For Ga6As5P (Cm), we look for the share of Ga replaced by In that gives a lattice parameter a of 7.54 Å within 0.03 Å, using SevenNet-0 calculations in SevenNet 0.13.0. We restrict the calculations to the settings 0, 16.7, 50, 83.3 and 100 %, since the setup admits no others.

Starting at 0 %, we find 6.99 Å. With the first setting at the edge of the range and its value too low, the search has only one direction to go. It proceeds to 50 %, which gives 7.25 Å.

Since the last step helps but does not reach the target, we move on to 100 % and find 7.52 Å. This is close enough to the target of 7.54 Å, and the protocol ends after three runs.